### Finding the share of N replaced by P at which YSc3In2N6 (C2/m) reaches a chosen lattice parameter c

The aim here is to find the share of N replaced by P at which the lattice parameter c of YSc3In2N6 (C2/m) reaches 7.64 Å, within 0.04 Å. This is done with calculations using MACE-MPA-0 in MACE. No settings other than 0, 33.3, 50, 83.3 and 100 % can be used in the calculations.

The search starts at 0 %, where the result is 6.55 Å. Since the first result was too low and it came from the setting at the very end of the range, the search had to move in the only direction left. This led to 50 %, which gave 7.30 Å. A straight line through the last two runs reaches the target at about 73 %. The nearest setting available is 83.3 %, which gives 7.54 Å. From the last two runs, a straight line would reach the target near 97 %. Since the nearest available setting is 100 %, the next run uses it and gives 7.76 Å. The target of 7.64 Å lies between the results for 83.3 % and 100 %, which are neighbouring settings, but neither result is within the tolerance. The closest is 83.3 %, with 7.54 Å. A straight line between the two results reaches the target at about 91 %.

All of these runs are collected in the following table, in the order they were carried out.

```
share replaced (%),c (Å)
0,6.55
50,7.30
83.3,7.54
100,7.76
```